For AgPtMo2 (Pmm2), we looked for the strain along [001] under uniaxial stress at which the volume per atom was 15.153 Å³, give or take 0.010 Å³. We ran PET-OMAD-S in UPET at one setting after another. We could only run calculations at -2, -1, 0, +1 and +2 %, so we limited the search to these settings.

At +2 %, the first calculation gave 15.382 Å³. We were too high at this stage. Since stretching a crystal usually gives it more volume, we moved to +1 %, on the side that should correct this. That run gave 15.304 Å³. The last two runs defined a straight line, which met the target at about -0.9 %. We chose -1 % as the nearest setting, and it gave 15.158 Å³. That result fell within the tolerance of the target, and we ended the search after three runs.